Calculations with VASP at the r2SCAN level are employed to determine the pressure at which the lattice parameter a of TaNb3O8 (C222) equals 5.66 Å within 0.01 Å. Only the settings 0, 4, 8 and 16 GPa are accessible to the calculations, which restricts the comparison to these points.

The search begins at 8 GPa, where the result is 5.64 Å. The result so far was too low, and since pressure usually shortens the lattice parameters, the next run used 4 GPa, which gave 5.66 Å. The result is therefore close enough to the target, and the search concluded after two runs.